### Finding a crystal with a set band gap among crystals that contain gallium

Which of 10 crystals that contain gallium has a band gap of 2.0 eV, to within 0.1 eV? We calculate the band gap with evGW0@r2SCAN in VASP 6.6.1, one candidate at a time. The atomic positions and cell shapes come from an earlier relaxation with HSE06.

Before any calculation, we already know the mean atomic mass of each candidate, as listed below.

```
candidate          mean atomic mass (u)
Ga3In2As5 (Imm2)                     81
Ga2BAs2P (Imm2)                      55
TaNb3Ga4O16 (C2)                     41
GaInCdSiAs4 (I-4)                    78
Al3GaIn6P10 (C2)                     57
AlGa2N3 (P3m1)                       35
Sc3Al4GaN8 (Cm)                      27
GaN (wurtzite)                       42
GaInAsP (Pmm2)                       73
GaBAsP (Pmm2)                        47
```

Among crystals that contain gallium, a higher mean atomic mass has mostly gone together with a smaller band gap in earlier results, and this guides our choice.

Our first candidate, GaInAsP, has a band gap of 1.2 eV. This is too low, so we turn to a crystal with a lower mean atomic mass: Al3GaIn6P10, whose mean atomic mass is 57 u. It gives 2.0 eV. This value is within the tolerance, so this crystal is the one we wanted.